### The lattice parameter a of VAl3 (I4/mmm) as a function of pressure

The aim of this series is to determine at which pressure the lattice parameter a of VAl3 (I4/mmm) reaches 3.6809 Å, within 0.0050 Å. Calculations with LDA in VASP are used to answer this. The available settings are limited to 0, 3, 6 and 12 GPa, and calculations at intermediate values are not possible.

The initial run was made at 0 GPa and produced 3.7089 Å. It is established that pressure usually shortens the lattice parameters. Given that the value so far is too high, the next setting to examine is 6 GPa, and its result is 3.6589 Å. A straight line through the last two runs reaches the target at about 3.4 GPa. The nearest available setting is 3 GPa, which gave 3.6828 Å. This lies within the tolerance of the target, and the search is concluded after three runs.